On locating a prescribed surface energy among films with (111) faces

A surface energy of 0.383 J/m², within 0.080 J/m², is to be found among 16 films with (111) faces. Calculations with SevenNet-0 in SevenNet are carried out for one candidate at a time.

The table below lists the mean nearest-neighbour distance of the candidates, as obtained in earlier calculations.

| candidate | crystal structure | film | mean nearest-neighbour distance (Å) |
|---|---|---|---|
| LaPb3(111) | Cu3Au type | 8.6 Å | 3.28 |
| FePd3(111) | Cu3Au type | 8.8 Å | 2.54 |
| Ru(111) | fcc | 4.4 Å | 2.67 |
| Cu(111) | fcc | 12.6 Å | 2.55 |
| TaCo3(111) | Cu3Au type | 4.1 Å | 2.49 |
| NiPt3(111) | Cu3Au type | 6.7 Å | 2.66 |
| LaIn3(111) | Cu3Au type | 5.5 Å | 3.23 |
| FeNi3(111) | Cu3Au type | 6.0 Å | 2.46 |
| SrBi3(111) | Cu3Au type | 11.5 Å | 3.40 |
| Au(111) | fcc | 11.8 Å | 2.95 |
| Al3Cu(111) | Cu3Au type | 6.7 Å | 2.69 |
| Pt3O4(111) | Pm-3n | 4.8 Å | 1.94 |
| In8Ag3Au(111) | Pm-3m | 7.6 Å | 2.88 |
| Co3W(111) | Cu3Au type | 4.1 Å | 2.49 |
| Fe3Si(111) | Cu3Au type | 6.2 Å | 2.49 |
| Ir(111) | fcc | 6.6 Å | 2.73 |

Among films with (111) faces, earlier results indicate that the surface energy is mostly lower where the mean nearest-neighbour distance is larger. The candidates are selected with this in mind.

1. A value of 0.718 J/m² results for Au(111), the first candidate.
2. To lower the result, a crystal with a larger mean nearest-neighbour distance is required, and LaIn3(111), with 3.23 Å, is selected. It gives 0.527 J/m².
3. Since the value exceeds the target, a candidate with a larger mean nearest-neighbour distance is chosen, namely LaPb3(111) (3.28 Å). The calculation yields 0.398 J/m².

After three runs, LaPb3(111) is found to meet the target, with 0.398 J/m².